The task is to find, among 15 crystals of three elements, a crystal whose longitudinal speed of sound is 8.0 km/s within 0.3 km/s. Each candidate is calculated in turn with PET-MAD-S 1.6, using UPET 0.3.1. Previous calculations supply the mean nearest-neighbour distance for all candidates. They are collected in the following table.

| candidate | structure | mean nearest-neighbour distance (Å) |
|---|---|---|
| Zr2CN | Pmmn | 2.3039 |
| SrZrSb2 | R-3m | 3.0485 |
| BaSrF4 | P4/nmm | 2.5785 |
| HfNbSi | P3m1 | 2.5717 |
| Cs3KSe6 | Cm | 2.8464 |
| MgTiB4 | Immm | 1.9724 |
| Tl2BrCl | R-3m | 3.2529 |
| GeSnS2 | R-3m | 2.7798 |
| ScAlN2 | P4/mmm | 2.1472 |
| TlPbI3 | Pnma | 3.2641 |
| In5AuS8 | F-43m | 2.5162 |
| MgSc3Ag4 | Im-3m | 2.9484 |
| ZnTlF3 | cubic perovskite | 2.2290 |
| Al4CuPt | P4/mmm | 2.5199 |
| VMoN2 | Imm2 | 2.1161 |

Among crystals of three elements, a larger mean nearest-neighbour distance mostly goes with a lower longitudinal speed of sound, as earlier results show. The search uses this to pick candidates. First comes SrZrSb2, whose longitudinal speed of sound is 4.0 km/s. Below the target: the next choice is In5AuS8, with a smaller mean nearest-neighbour distance of 2.5162 Å, giving 4.4 km/s. The result is too low. With a smaller mean nearest-neighbour distance of 2.1161 Å, VMoN2 is next and gives 8.2 km/s. That meets the tolerance. The search ends here after three runs.